Searching crystals of space group Pm for a chosen Debye temperature

Using MACE-MPA-0 in MACE, we will calculate the Debye temperature of 15 crystals of space group Pm one by one until we find one at 559.90 K, allowing a deviation of 20.00 K.

The table below collects the volume per atom for all candidates, known from earlier calculations.

```
candidate    volume per atom (Å³)
YGaH2O4                     10.03
Pd5Pt3Ge8                   16.61
CoIr3Si4                    13.79
Co2Ni2Si3Ge                 12.23
HfCo3Si4                    12.44
ZrSi2SnO8                   10.40
Sc2GaAsN4                   13.58
Cd8Te3Se2S3                 30.87
Be2AlGa3O8                  11.37
In4Au4Sn3Sb                 25.68
Al2GaInP2N2                 16.22
TiInH2O4                     9.74
La3TiO6                     15.41
Mg3CdO4                     13.25
NiAu2PdSi4                  15.13
```

For crystals of space group Pm, earlier results show a common pattern: when the volume per atom is larger, the Debye temperature is mostly lower. Let's use that to pick candidates. We begin with Cd8Te3Se2S3. Its calculated Debye temperature is 175.21 K. That falls short, so the next candidate is Al2GaInP2N2, with a smaller volume per atom of 16.22 Å³. Its result is 402.07 K. This is too low, so a crystal with a smaller volume per atom is taken next: YGaH2O4, with 10.03 Å³. It gives 505.34 K. Because the result is too low, we choose TiInH2O4, whose volume per atom of 9.74 Å³ is smaller. Its result is 546.39 K. This is the crystal we were looking for, so the search is finished.